At which biaxial strain in the (0001) plane does the effective hole mass of WMoS4 (R3m) come to 0.687 mₑ, within 0.010 mₑ? This is answered with calculations in VASP, using PBE+D3(BJ). Calculations are available only at -2.4, -1.2, 0, +1.2 and +2.4 %.

The first setting tried is 0 %. The calculation gives 0.653 mₑ. The value so far is too low. The direction of change is not yet known. A run at +2.4 % is made to find it. It gives 0.567 mₑ. The last two runs define a straight line. That line meets the target at about -0.9 %. The next run is at the nearest available setting, -1.2 %, and gives 0.717 mₑ. No available setting meets the target. The results for -1.2 % and 0 % lie on either side of 0.687 mₑ. Both miss the tolerance. The closest is -1.2 %, which gives 0.717 mₑ. Straight-line interpolation puts the target at about -0.6 %.